The question here is which of 8 crystals that contain calcium reaches a volume per atom of 28.04 Å³, give or take 0.60 Å³. We calculated the volume per atom one candidate at a time, using PET-MAD-S 1.6 in UPET. The known mean atomic mass values of the candidates are these:

| candidate | mean atomic mass (u) |
|---|---|
| CaZn4Cu (Cmmm) | 60.9 |
| CaCdF4 (R-3m) | 38.1 |
| CaIn2 (P6_3/mmc) | 89.9 |
| CaAuBi (half-Heusler) | 148.7 |
| CaGa2As2 (R-3m) | 65.9 |
| CaZnO2 (R-3m) | 34.4 |
| CaMgF4 (P4/mmm) | 23.4 |
| BaCaSi4 (C222_1) | 48.3 |

Among crystals that contain calcium, earlier results show that a larger volume per atom is mostly found where the mean atomic mass is higher. This guided our choice.

1. First we calculated CaCdF4: 13.22 Å³.
2. This is too low, so next we tried a crystal with a higher mean atomic mass: CaAuBi, whose mean atomic mass is 148.7 u. It gives 27.68 Å³.

That is close enough, so this is the one.